The biaxial strain in the (11-20) plane at which the strain normal to the plane of AlInP2 (P3m1) reaches 1.5 %, within 0.1 %, is sought. It is determined by calculations with PET-MAD-S 1.6 in UPET. Calculations are available only at the settings -2, -1, +1 and +2 %.

A first calculation is made at +1 %, with the result -0.7 %.

Because a crystal that is stretched in a plane usually gets thinner across it, a value that is too low indicates on which side the search should continue. Accordingly, -2 % is tried next, and 1.6 % is obtained.

The target of 1.5 % is thus reached within the tolerance, and the search ends here.

From interpolation between the runs, about -1.87 % is estimated for exactly 1.5 %.